For Si2Ge3 (Cm) we are looking for the share of Si replaced by C that gives a mean nearest-neighbour distance of 1.9190 Å, with a tolerance of 0.0200 Å. The calculations use LDA in GPAW. The settings we can run are 0, 25, 50, 75 and 100 %, and those are the only ones available to us.

The first run is at 50 %, and it gives 2.0552 Å. The value is above the target, and one point doesn't show us the direction. A second run at 100 % gives 1.9078 Å. This result is close enough to the target of 1.9190 Å, which ends the search.